**Finding the biaxial strain in the (10-10) plane that gives LuYAl2O6 (P-3m1) a desired band gap**

At which biaxial strain in the (10-10) plane does the band gap of LuYAl2O6 (P-3m1) come to 3.369 eV, within 0.006 eV? We settle this by calculations with AM05 in VASP. All structures were first relaxed with PBE and then used as they were. Calculations are available only at the following settings: -0.8, 0, +0.8 and +1.6 %.

At 0 %, the first run gives 3.451 eV. The value is above the target, but a single run does not show the direction, so we try −0.8 % next and obtain 3.486 eV.

A linear estimate from the last two points puts the target near +1.87 %, so we run at +1.6 %, the closest setting, and obtain 3.369 eV. This is close enough to 3.369 eV to end the search, which took three runs in total.